For CuGeSb2S5 (P3m1), the biaxial strain in the (0001) plane is varied until the volume per atom equals 20.898 Å³ within 0.010 Å³. All runs use rev-vdW-DF2 in VASP 6.6.1. Calculations are possible at -0.5, 0, +0.5 and +1 % and at no other setting.

The first run is made at 0 %. Result: 20.693 Å³. So far the result is too low. It is known that stretching a crystal usually gives it more volume. The next setting was therefore +0.5 %, which gave 20.792 Å³. A straight line through the two latest results meets the target at about +1.04 %. The setting +1 % is taken as nearest and gives 20.891 Å³. The target is reached within the tolerance, and the search is stopped.